This example shows how to search for the biaxial strain in the (001) plane that brings the density of NbTeF2 (P4/mmm) to 4.791 g/cm³, within 0.020 g/cm³. Each run is an r2SCAN calculation in VASP. Each calculation has to use one of the settings listed here: 0, +1.2, +2.4 and +3.6 %.

Our first calculation is at +2.4 %. The result is 4.586 g/cm³.

So far the value is too low. Since stretching a crystal usually lowers its density, the next setting to try is 0 %, which gives 4.790 g/cm³. The result is close enough to the target value of 4.791 g/cm³, so no further runs are needed.